At what biaxial strain in the (001) plane does the Fermi velocity of GdZn (CsCl type) reach 4.515 ×10⁵ m/s within 0.002 ×10⁵ m/s? Runs with WC in PySCF settle this. Structural relaxation preceded these calculations and used PBEsol. Calculations are available only at -1.2, 0, +1.2 and +2.4 %, so the answer must be chosen from these settings.

The first run, at -1.2 %, gives 4.522 ×10⁵ m/s.

The opening run, at the outermost setting, returned a value that is too high. The remaining candidates all lie on one side of it, so 0 % follows, with a result of 4.510 ×10⁵ m/s.

The target of 4.515 ×10⁵ m/s falls between the results for the neighbouring settings -1.2 % and 0 %, yet both miss it by more than the tolerance. The nearest result is 4.510 ×10⁵ m/s for 0 %. Linear interpolation places the target at about -0.5 %.